To find which of 11 crystals of space group Immm has a longitudinal speed of sound within 0.2 km/s of 8.9 km/s, I calculated the candidates in turn with PET-MAD-S 1.6, using UPET 0.3.1. For each candidate, the volume per atom is known from calculations done before:

```
candidate    volume per atom (Å³)
AlGa2N3                      8.96
WMo3Si8                     13.29
Na9Sb2P                     24.27
Ba3Al2In2                   36.69
Zr4Hf3N7                    11.94
NbVB4                        8.57
Y2InN3                      13.99
Li4AgBr2Cl3                 19.45
Sn3Se2S                     26.53
Cd2HgF6                     13.40
MgTiB4                       8.96
```

Earlier results for crystals of space group Immm show that those with a larger volume per atom mostly have a lower longitudinal speed of sound, so I used that to guide my choice.

I started with Sn3Se2S, whose longitudinal speed of sound came out at 3.6 km/s.

That was too low. I tried NbVB4 next, with a volume per atom of 8.57 Å³, which is smaller, and found 9.0 km/s.

So this is the crystal I was looking for, and I stopped after two runs.